Target: a volume per atom of 25.286 Å³ for ScSe (rock salt), within 0.400 Å³. Setting varied: share of Sc replaced by Pb. Method: PET-OMAD-S in UPET. Values are available at 0, 25, 50, 75 and 100 %. Other settings have no entries.

The first run, at 25 %, gives 22.015 Å³.

This is too low. One run does not show which way to go, so a second run is made at 75 %. It gives 26.416 Å³.

The target lies between the results at 25 % and 75 %. So the next run is at 50 %, between them. It gives 24.284 Å³.

No setting meets the target. 50 % and 75 % are neighbours, and the target of 25.286 Å³ lies between their results. Neither result is within the tolerance. The closest is 50 %, with 24.284 Å³. A straight line between the two results reaches 25.286 Å³ at about 62 %.